The in-plane stress of Nb2CN (R-3m) depends on the biaxial strain in the (10-10) plane. We look for the biaxial strain in the (10-10) plane at which it equals -4.0 GPa, within 0.8 GPa. All runs use PET-OMat-S in UPET 0.3.1. Only the settings -1.5, -0.75, +0.75 and +1.5 % are available for the calculations.

Step 1: run at +1.5 %. The value is 7.4 GPa. The value so far is too high. We know that more stretching needs more tensile stress. This tells us which side to search. The next setting is +0.75 %, and it gives 3.8 GPa. We draw a straight line through the last two results. It meets the target near -0.87 %. We run at -0.75 %, the closest setting, and get -4.0 GPa. This lies within the tolerance, so we are done.